# Finding a crystal with a wanted electron affinity among films that contain silicon

Using PBE in GPAW, I calculated the electron affinity for one candidate at a time, to find which of 12 films that contain silicon reaches 1.967 eV within 0.060 eV. The calculations used crystal structures that had previously been relaxed with PBEsol.

For each candidate, the band gap has been calculated previously and is given in the following table.

```
candidate             crystal structure                     film  band gap (eV)
SiGeN2O(010)                         Cc                    5.6 Å          2.103
Zn5Si5Se2C5S3(11-20)                  –   8 Å, Se at the surface          0.822
Si2GeSn(11-20)                      R3m          8.2 Å, H-capped          1.134
Si3Ge(001)                         P2/m         13.4 Å, H-capped          0.767
ZrSiC2(11-20)                    P6_3mc                    8.2 Å          0.917
Si5Ge(010)                         Imm2         11.6 Å, H-capped          0.938
MgSiN2(110)                           –  10 Å, Mg at the surface          2.665
SiC(10-10)                     wurtzite         10.7 Å, H-capped          2.853
Mg2BeSi3N6(110)                       –  10 Å, Be at the surface          2.804
Si3GeSn2(100)                      Imm2          6.2 Å, H-capped          1.124
SnSiO4(100)                      Pmn2_1                    8.9 Å          0.356
SiGe2Sn(11-20)                      R3m          8.2 Å, H-capped          1.056
```

Among films that contain silicon, a larger band gap has mostly gone together with a smaller electron affinity in earlier results, and this guided the search.

1. The search began with Zn5Si5Se2C5S3(11-20), which gave 3.885 eV.
2. As the value was too high, I moved to MgSiN2(110), whose band gap of 2.665 eV is larger. It gave 2.645 eV.
3. That is too high, so I took a crystal with a larger band gap next: SiC(10-10), with a band gap of 2.853 eV. It gave 2.007 eV.

This is the crystal sought. The search took three runs in total.